Among 11 crystals of four elements, a crystal with a minimum direct gap of 2.56 eV, within 0.09 eV, was sought. Candidates were calculated one after another with r2SCAN+D3(BJ) in the unnamed plane-wave code. The mean nearest-neighbour distance of each candidate was already known from earlier calculations and is listed below.

\begin{tabular}{lr}
\hline
candidate & mean nearest-neighbour distance (Å) \\
\hline
SiH9C3Cl (P2\_1/m) & 1.22 \\
TiSn2SeS5 (P3m1) & 2.54 \\
GaB3AsN3 (Pmm2) & 1.56 \\
CuAu2PS4 (I-4) & 2.21 \\
Cd5Te2Se2S (R3m) & 2.66 \\
GaInSbAs (Cm) & 2.55 \\
Ti2AlCuO6 (R3) & 1.89 \\
RuC3Br2O3 (C2/m) & 1.54 \\
PtSnSe2S2 (P2/m) & 2.47 \\
HfSn2SeS5 (P3m1) & 2.58 \\
SrZrAl2O6 (P4/mmm) & 1.97 \\
\hline
\end{tabular}

For crystals of four elements, a larger mean nearest-neighbour distance had mostly coincided with a smaller minimum direct gap in earlier results, so candidates were selected with this in mind. The first candidate was Cd5Te2Se2S, whose minimum direct gap came out as 0.46 eV. This was too low, so a crystal with a smaller mean nearest-neighbour distance was tried next: CuAu2PS4, with a mean nearest-neighbour distance of 2.21 Å. It gave 0.81 eV. To bring the value up, the search moved to a smaller mean nearest-neighbour distance: GaB3AsN3, with 1.56 Å, gave 1.16 eV. Since the result was too low, the next candidate was chosen with a smaller mean nearest-neighbour distance. This was SiH9C3Cl (1.22 Å), which gave 6.47 eV. A straight line through the last two results gave about 1.47 Å for the mean nearest-neighbour distance at the target. The candidate left closest to this was RuC3Br2O3, at 1.54 Å, and it gave 2.62 eV. This crystal met the target within the tolerance, which concluded the search after five runs.